### Matching a required formation energy across crystals of space group P4_2/mnm

The aim was to find, among 11 crystals of space group P4_2/mnm, a crystal whose formation energy equals -0.14 eV/atom to within 0.03 eV/atom. Each candidate was calculated in turn using PET-OMat-S in UPET.

The mean nearest-neighbour distance of each candidate, as obtained in earlier calculations, appears in the table below.

| candidate | mean nearest-neighbour distance (Å) |
|---|---|
| ZnS | 2.33 |
| GaN | 1.94 |
| In3Ru | 2.69 |
| V2Al | 2.48 |
| Al3Ru | 2.45 |
| TiNi4As2 | 2.39 |
| MgNb2Se6 | 2.55 |
| Ga3Co | 2.38 |
| Tl3Fe | 2.76 |
| In3Fe | 2.63 |
| Ga3Fe | 2.38 |

Earlier data for crystals of space group P4_2/mnm suggest that the mean nearest-neighbour distance and the formation energy vary together: where the mean nearest-neighbour distance is larger, the formation energy is mostly higher as well. The choice of candidates followed this pattern.

The first candidate, Ga3Co, gave a formation energy of -0.26 eV/atom.

To raise the value, a candidate with a larger mean nearest-neighbour distance was selected. V2Al, with 2.48 Å, gave -0.16 eV/atom.

This crystal thus satisfies the target of -0.14 eV/atom and concludes the search.